### Finding the biaxial strain in its plane that gives MnBi2Te4 (single layer) the right electron affinity

To settle which biaxial strain in its plane yields an electron affinity of 4.32 eV for MnBi2Te4 (single layer), within 0.02 eV, a series of PBE calculations was run in VASP. Runs are available at 0, +1, +2 and +3 % and at no other settings.

A first calculation at +1 % yields 4.19 eV. The result lies below the target. To find out which way to go, a second run is made at 0 %, and it gives 4.05 eV. Fitting a straight line to the last two points puts the target near +1.9 %. At +2 %, the nearest setting available, the result is 4.33 eV. That is within the tolerance, so the search ends there, after three runs.